Worked example: a target maximum zone-centre phonon frequency without LO shift among crystals of two elements

Which of these 14 crystals of two elements reaches a maximum zone-centre phonon frequency without LO shift of 954 cm⁻¹, within 30 cm⁻¹? Candidates are calculated singly with PET-OMAD-S in UPET 0.3.1. From earlier calculations, the candidates have the following values of mean nearest-neighbour distance.

```
candidate    structure  mean nearest-neighbour distance (Å)
Ba2Si             Pnma                               3.2870
BaAl2           P4/nmm                               2.9651
BaO        zinc blende                               2.5553
Ga6As             R-3m                               2.4239
AuPd2        CdI2 type                               2.7614
TaGe2           I4/mmm                               2.7501
RbAu         CsCl type                               3.4925
SiO2            P3_121                               1.6212
V4W3            I4/mmm                               2.6237
Ge2B13            R-3m                               1.7986
YZn          CsCl type                               3.0493
Al3W2             Fmmm                               2.6777
TaPd2           I4/mmm                               2.7219
Pt3Sn7           Im-3m                               2.8087
```

Earlier results for crystals of two elements show that a larger mean nearest-neighbour distance mostly goes with a lower maximum zone-centre phonon frequency without LO shift. This guides the choice. The search begins with AuPd2, giving 196 cm⁻¹. The result is below the target, so we move to a smaller mean nearest-neighbour distance and take Ge2B13, at 1.7986 Å. Result: 956 cm⁻¹. This is the crystal sought, found after two runs.